At which pressure does the bulk modulus of Ge (diamond) come to 75 GPa, within 1 GPa? This is answered with calculations in VASP, using PBEsol. Calculations are available only at 0, 1.5, 3, 4.5 and 6 GPa.

The search starts at 0 GPa. The result is 68 GPa. The first run was made at a setting at one end of the range, and its value was too low, so only settings on one side remain. The next run therefore uses 3 GPa, which gives 82 GPa. Drawing a straight line through the last two results gives about 1.5 GPa for the target. The nearest setting available is 1.5 GPa. It yields 75 GPa. The result lies within the tolerance. The search took three runs in total.